My question here is which of 12 crystals of space group P4/mmm reaches a transverse speed of sound of 4.361 km/s, with a tolerance of 0.200 km/s. I answered it by calculating candidates one after another with r2SCAN in the unnamed plane-wave code.

The table below gives the mean nearest-neighbour distance for each candidate, as obtained in earlier calculations.

| candidate | mean nearest-neighbour distance (Å) |
|---|---|
| Y2Sc5GaN8 | 2.221 |
| Sc3AlN4 | 2.119 |
| TiTaW2 | 2.771 |
| Sc3GaN4 | 2.167 |
| Al6Cu3PtRu2 | 2.573 |
| AgIr2W | 2.712 |
| Ti2AlRu | 2.678 |
| Th2AsP | 3.123 |
| YInN2 | 2.395 |
| TiNbAl2 | 2.821 |
| W2SiC | 2.345 |
| TiNbC2 | 2.198 |

For crystals of space group P4/mmm, previous results indicate that the transverse speed of sound is mostly lower when the mean nearest-neighbour distance is larger. This tells me which candidate to take next.

For TiTaW2, the first candidate, I obtain 2.075 km/s.

The result is below the target. Moving to a smaller mean nearest-neighbour distance, I took W2SiC, at 2.345 Å, which gives 2.611 km/s.

Too low. The next choice is therefore Sc3AlN4, with a smaller mean nearest-neighbour distance of 2.119 Å. Its result is 6.372 km/s.

A straight line through the last two results puts the target at a mean nearest-neighbour distance of about 2.240 Å. Of the remaining candidates, Y2Sc5GaN8 comes nearest, at 2.221 Å, and it gives 5.276 km/s.

In all, I made four runs in this search. On the evidence of those runs and of the rule by which candidates were chosen, the crystal I was seeking should have a mean nearest-neighbour distance between 2.221 Å and 2.345 Å, but no candidate left untried lies in that interval. The closest value among my results was 5.276 km/s, obtained for Y2Sc5GaN8.